For Ge (P4_32_12), the aim was to find the thickness of a hydrogen-capped film with (100) faces at which the minimum direct gap came to 1.297 eV, to within 0.020 eV. This was done by calculations with PBEsol, using GPAW 26.7.0. No settings other than 5.9, 8.9, 11.9 and 14.8 Å could be used for the runs.

The first run, at 14.8 Å, gave 0.884 eV.
A value that was too low came from the first run, which had used the outermost setting. This left settings on a single side, and the run with 11.9 Å that came next gave 0.937 eV.
Since the last step had moved toward the target without reaching it, the search went on to 8.9 Å. This gave 0.978 eV.
The value had moved the right way but not far enough. The next run was made further along, at 5.9 Å, and gave 1.286 eV.
With this value inside the tolerance, the search was complete after four runs.